The aim is to find the pressure at which the maximum atomic spin moment of LaMnO3 (cubic perovskite) reaches 2.948 μB, within 0.020 μB. Calculations with LDA in VASP are used to answer this. The calculations used crystal structures that had been relaxed beforehand with PBE. At settings other than 0, 3, 6, 9 and 12 GPa, no runs could be done.

We start at 9 GPa, which gives 2.858 μB.
Because the value is too low and one run gives no direction, a second calculation is done at 3 GPa. The result is 3.013 μB.
From a straight line through the last two runs, the target should be reached near 5.5 GPa. The run at 6 GPa, the nearest available setting, gives 2.951 μB.
The difference from the target is within the tolerance, and the search was complete after three runs.